The target was a volume per atom of 23.810 Å³ for HfPtTe2S2 (Pm), with a tolerance of 0.040 Å³, and the setting to find was the biaxial strain in the (001) plane. All runs used rev-vdW-DF2 in VASP 6.6.1. The calculations could only be run at -2, -1, 0, +1 and +2 %.

The starting point was +1 %, and the run there gave 24.237 Å³.

Since stretching a crystal usually gives it more volume and the current value was too high, the next run went to -1 %. That run gave 23.802 Å³.

At -1 % the result was 23.802 Å³, which met the target of 23.810 Å³. That made two runs altogether.

Between the runs, an interpolation put the exact value of 23.810 Å³ at around -0.96 %.